Among 11 crystals of three elements, the aim is to find one with a band gap of 4.0 eV, within 0.1 eV, calculating one candidate at a time with PBEsol0 in the unnamed code. All calculations start from structures relaxed earlier with PBEsol.

For all candidates, the known mean atomic mass is given in the following table.

```
candidate          mean atomic mass (u)
AlGa5N6 (R3)                       38.3
ScInN2 (P3m1)                      46.9
Li5BrCl4 (I4/mmm)                  25.6
Al2AsP (P3m1)                      40.0
Mg3ZnO4 (P4/mmm)                   25.3
Au5BrCl4 (I4/mmm)                 120.7
ScGaO3 (Cm)                        32.5
Sc3InN4 (Cmmm)                     38.2
Mg3CdTe4 (P-4m2)                   87.0
BaTiO3 (P4mm)                      46.6
V2NiO6 (P-1)                       28.5
```

Within crystals of three elements, earlier results show that the band gap is mostly smaller where the mean atomic mass is higher. This tendency guides the selection.

For Mg3CdTe4, the first candidate, the band gap comes out as 3.4 eV.

Too low a result points to a lower mean atomic mass, and ScInN2, at 46.9 u, is calculated next, yielding 2.4 eV.

Moving away from the target, the result for ScInN2 runs against the rule of thumb, and mean atomic mass evidently is not all that counts. The search goes on. To bring the value up, the next candidate is Mg3ZnO4, whose mean atomic mass is lower at 25.3 u. The result is 5.2 eV.

Drawing a straight line through the last two results places the target near a mean atomic mass of 34.6 u. The closest remaining candidate is ScGaO3, with 32.5 u, which yields 5.4 eV.

The result for ScGaO3 moved away from the target, against the rule of thumb, so mean atomic mass is not all that counts. The search continues. With the value too high, BaTiO3 follows, having a higher mean atomic mass of 46.6 u. It gives 4.0 eV.

The tolerance is satisfied, which identifies this crystal as the one the search was looking for.